# Finding a crystal with a given band gap among crystals that contain tin

Using VASP with PBEsol, the band gap was computed candidate by candidate to find which of 10 crystals that contain tin comes to 1.793 eV within 0.070 eV. Before these calculations, the structures had been relaxed with PBE.

Each candidate's mean atomic mass, known before the search, is shown below.

| candidate | structure | mean atomic mass (u) |
|---|---|---|
| Cu3Ag3Au2Sn4 | P2/m | 115 |
| Mg2SnO4 | spinel | 33 |
| ZnCoSn8 | C222 | 107 |
| SnSiO4 | P-42_1m | 35 |
| GeSnTeS | Cm | 88 |
| Si5Ge10Sn | Imm2 | 62 |
| HfSnSe4 | Cmmm | 102 |
| SnS2 | I-42d | 61 |
| Cd2CuSnO4 | Pmm2 | 59 |
| SrAl2SnO6 | R3 | 36 |

In earlier results for crystals that contain tin, a higher mean atomic mass usually came with a smaller band gap. Candidates were selected with this in mind.

Calculation starts with Si5Ge10Sn, which gives 0.000 eV. Since the value falls short, a candidate with a lower mean atomic mass comes next. That is Mg2SnO4 (33 u), which gives 1.830 eV. This matches 1.793 eV within the tolerance, and the search ends with this crystal.